## Value of the thickness of a film with (11-20) faces for a chosen mean nearest-neighbour distance in MgCdSeS (P3m1)

Calculations with PBEsol in VASP are used to find the thickness of a film with (11-20) faces that brings the mean nearest-neighbour distance of MgCdSeS (P3m1) to 2.4653 Å, within 0.0008 Å. Calculations are available only at the following settings: 6.2, 8.3, 10.4 and 12.5 Å.

The first run, at 12.5 Å, gives 2.4794 Å. Because the first setting lay at the limit of the range and the value came out too high, only one side is left to search. The run at 8.3 Å gives 2.4648 Å. With this value inside the tolerance, the search is complete after two runs.